Calculations with PBE+D4 in CP2K are used to search 15 films with (100) faces for an ionisation energy of 5.114 eV, within 0.070 eV. One candidate is calculated at a time. The calculations were performed on structures that had been relaxed beforehand with PBE.

The candidates and their band gap, as obtained in earlier calculations, are listed in the table below.

| candidate | crystal structure | film | band gap (eV) |
|---|---|---|---|
| Ga2InAsP2(100) | Imm2 | 4.0 Å | 1.8 |
| BiSb2I2Br(100) | P2_1 | 8.7 Å | 1.2 |
| Cd5Te2S3(100) | I-4m2 | 6.6 Å | 1.1 |
| Al9SbAs2N6(100) | – | 10 Å, Sb at the surface | 1.3 |
| Al9As2PN6(100) | – | 10 Å, P at the surface | 1.3 |
| Al2InAs2P(100) | Imm2 | 4.1 Å | 1.9 |
| Ga2O3(100) | C2/m | 6.1 Å | 2.0 |
| LuInO3(100) | C2/m | 11.7 Å | 1.9 |
| Zn5Se3S2(100) | I-4m2 | 4.0 Å | 2.6 |
| CsRbGa2S4(100) | C2 | 17.7 Å | 2.5 |
| AlGa4P5(100) | Imm2 | 3.9 Å | 2.1 |
| Ga5As2P3(100) | I-4m2 | 5.9 Å | 0.4 |
| Sr4As2O(100) | I4/mmm | 9.7 Å | 0.6 |
| Cd3Br4F2(100) | I4/mmm | 4.1 Å | 1.6 |
| AlIn2N3(100) | Cmc2_1 | 15.4 Å | 0.8 |

The selection relies on a trend seen in earlier results for films with (100) faces: those with a larger band gap mostly have a higher ionisation energy. Starting with Cd3Br4F2(100), the calculation yields an ionisation energy of 6.571 eV. With the result too high, a candidate with a smaller band gap is selected, namely Sr4As2O(100) at 0.6 eV. It yields 2.559 eV. Drawing a straight line through the two most recent results gives a band gap of roughly 1.2 eV. Among those left, BiSb2I2Br(100) (1.2 eV) is nearest and yields 5.351 eV. The linear estimate based on the last two results corresponds to a band gap of approximately 1.1 eV. The next candidate is therefore Cd5Te2S3(100), with 1.1 eV, which gives 5.135 eV. This crystal meets the target of 5.114 eV within the tolerance and is the one sought.